Our task is to find the pressure for which the maximum zone-centre phonon frequency without LO shift of SiO2 (Pa-3) comes to 910.63 cm⁻¹, allowing a deviation of 0.90 cm⁻¹. The calculations are done with non-SCC DFTB in DFTB+. The calculations can only be run at the following settings: 0, 1.5, 3 and 6 GPa.

A first run at 0 GPa returns 893.44 cm⁻¹. With the starting setting at one extreme and its result too low, the remaining options all lay in one direction. Following that direction, 1.5 GPa was run next and gave 897.74 cm⁻¹. The last two runs define a straight line, and it meets the target at about 6.0 GPa. Since 6 GPa is the nearest setting we can use, we run there and find 911.03 cm⁻¹. This meets the target within the tolerance, and the search stops here. All together, three runs were made.